# Solution: tuning the minimum direct gap of AlInAsP (R3m) through the biaxial strain in the (0001) plane

The task is to find the biaxial strain in the (0001) plane that brings the minimum direct gap of AlInAsP (R3m) to 1.40 eV within 0.01 eV. I use HSE06@PBE in GPAW for each run. All structures were first relaxed with PBEsol, and I used them as they were. I can only carry out calculations at 0, +1, +2 and +3 % and at no other setting.

I start at 0 %, which gives 1.54 eV. Starting from the extreme setting gave a value that is too high, so I move inward to +2 %. The result is 1.46 eV. From the last two points, a straight line gives roughly +3.5 %. The closest setting I can use is +3 %, and it gives 1.40 eV. That is close enough to the target of 1.40 eV, and I stop.